Problem: at which pressure does the maximum zone-centre phonon frequency without LO shift of ScInN2 (P4/mmm) reach 455.50 cm⁻¹, to within 0.70 cm⁻¹? This is answered by calculations with SevenNet-0 in SevenNet. We may carry out runs at 0, 1.5, 3 and 4.5 GPa and at no intermediate or additional settings.

Starting at 0 GPa, the calculation gives 445.43 cm⁻¹. Since the first run was already at an end of the range and came out too low, all remaining settings lie on one side. 1.5 GPa is next and gives 450.38 cm⁻¹.

A linear estimate from the last two runs puts the target near 3.1 GPa. We take the closest setting, 3 GPa, and obtain 455.12 cm⁻¹. That lies within the tolerance, and the search is complete after three runs.

All the runs mentioned so far are given in the table below, in the order of calculation.

```json
[
  {"pressure (GPa)": 0, "max. phonon at Γ, no LO shift (cm⁻¹)": 445.43},
  {"pressure (GPa)": 1.5, "max. phonon at Γ, no LO shift (cm⁻¹)": 450.38},
  {"pressure (GPa)": 3, "max. phonon at Γ, no LO shift (cm⁻¹)": 455.12}
]
```